The task is to find the biaxial strain in the (001) plane at which Rh (fcc) has a c-axis product of resistivity and mean free path of 3.151 ×10⁻¹⁶ Ω m², to within 0.010 ×10⁻¹⁶ Ω m². Calculations with PBEsol, performed in FLEUR MaX-R8.1, provide the answer. Each run must use one of the following settings: -1.6, -0.8, +0.8 and +1.6 %.

We begin at +1.6 % and obtain 3.320 ×10⁻¹⁶ Ω m². An initial value above the target, obtained at the limit of the range, left settings on only one side to try. Next was -0.8 %: 3.146 ×10⁻¹⁶ Ω m². This result lies within the tolerance of the target, and the search ends here.